The question addressed here is which of 11 crystals that contain zinc has a band gap of 1.197 eV, within 0.060 eV. The band gap is calculated with r2SCAN in VASP 6.6.1 for one candidate at a time. The table below lists the candidates together with their mean atomic mass, which is already known.

```
candidate,mean atomic mass (u)
ZnP4 (P4_12_12),38
Zn3HgTe2S2 (P3m1),90
ScZnGaO4 (R3m),35
ZnSnO2 (Pmmn),54
Zn2AuGe (F-43m),100
ZnPbS2 (R3m),84
ZnGeAs2 (I-42d),72
K4ZnSb2 (C222_1),66
KZn4As3 (P4/mmm),66
ZnPbTe2 (R-3m),132
Zn2HgTeS2 (P3m1),87
```

For crystals that contain zinc, earlier results indicate that a higher mean atomic mass mostly comes with a smaller band gap. This relation is used to direct the search.

Starting with Zn2HgTeS2, the calculation gives a band gap of 0.000 eV.

With the value too low, the next choice is ZnSnO2, which has a lower mean atomic mass of 54 u and gives 1.090 eV.

Because the value is below the target, ZnP4 is tried next, since its mean atomic mass of 38 u is lower. It returns 1.167 eV.

This crystal thus meets the target of 1.197 eV, which concludes the search.